**FeNi3 (Cu3Au type): adjusting strain along [001] under uniaxial stress to reach a wanted mean nearest-neighbour distance**

We want to find the strain along [001] under uniaxial stress at which FeNi3 (Cu3Au type) has a mean nearest-neighbour distance of 2.4637 Å, within 0.0008 Å. The runs are done with PBEsol, using the unnamed plane-wave code. We should keep in mind that runs can only be made at the following settings: 0, +0.5, +1 and +1.5 %.

The first run, at 0 %, gives 2.4663 Å.

With the first run at one end of the range and its value too high, there is only one direction left to search. +1 % comes next and yields 2.4578 Å.

A straight line through the last two runs reaches the target at about +0.31 %. The nearest available setting is +0.5 %, and it gives 2.4621 Å.

Here the search ends without a match. The settings 0 % and +0.5 % are neighbours, and the target of 2.4637 Å falls between their results, but neither result lies within the tolerance. The closer of the two is +0.5 %, at 2.4621 Å. A straight line between the two results would reach the target at about +0.31 %.